## Selecting from crystals that contain vanadium by elastic constant C12

Using PET-OMat-S in UPET, the elastic constant C12 is calculated for candidates from 13 crystals that contain vanadium in turn until one lies within 7.0 GPa of 135.2 GPa. Earlier calculations give the volume per atom for every candidate, as shown in the following table.

| candidate | structure | volume per atom (Å³) |
|---|---|---|
| VZnCu2S4 | I-4 | 18.79 |
| VAu3 | Cu3Au type | 17.53 |
| TaVCN | P-6 | 10.76 |
| VCrMo4N6 | P3m1 | 9.57 |
| Nb3V2CN4 | R-3m | 10.22 |
| V4SeS7 | R3m | 17.91 |
| VMoB4 | P-6m2 | 8.80 |
| MgVN2 | P6_3/mmc | 9.23 |
| TaVMoC2 | R3m | 11.56 |
| VMoAs2 | P3m1 | 15.82 |
| VGeSnC | P3m1 | 18.61 |
| VRu4Ge | P-6 | 14.54 |
| Ta3V3N4 | P4mm | 11.14 |

The candidates are crystals that contain vanadium. For such crystals that contain vanadium, earlier results link a larger volume per atom with a lower elastic constant C12 in most cases. The choice relies on this link.

Starting with VMoAs2, the result is 75.9 GPa. Since the value is below the target, a crystal with a smaller volume per atom is chosen next. This is TaVMoC2 (11.56 Å³), which gives 134.5 GPa. This crystal meets the target, which ends the search.